Target: a band gap of 2.530 eV for AlGa2N3 (Cm), within 0.007 eV. The setting varied is biaxial strain in the (100) plane, and each run uses PBE in SIESTA 5.4.2. Runs can be performed only at -4.5, -3, -1.5 and 0 %.

Starting at -3 % gives 2.578 eV. Too high, but a single run cannot show which way to go. A second run at 0 % gives 2.454 eV. From the last two runs, a linear estimate places the target at roughly -1.8 %. The run at -1.5 %, the nearest setting, yields 2.532 eV. This is within the tolerance, so the search ends.